Finding the pressure that gives LaB6 (Pm-3m) the density we want

Our goal here is a density of 4.90 g/cm³ for LaB6 (Pm-3m), within 0.02 g/cm³. We vary the pressure and calculate each setting with r2SCAN in the unnamed code. The settings we can actually compute are 0, 2.5, 5 and 10 GPa, and that is the full list.

We start at 0 GPa and get 4.72 g/cm³. Right now we are too low. Here the physics helps: pressure raises the density. That points us to 2.5 GPa, which gives 4.79 g/cm³.

A straight line through our last two results says about 6.4 GPa. We pick 5 GPa, the setting nearest to it, and get 4.85 g/cm³. We're heading the right way and need to go further, so we run 10 GPa and get 4.97 g/cm³. The results for the neighbouring settings 5 GPa and 10 GPa straddle 4.90 g/cm³, but neither comes within the tolerance. 5 GPa is the closer of the two and gives 4.85 g/cm³. Joining the two results with a straight line, we reach 4.90 g/cm³ at about 7.1 GPa.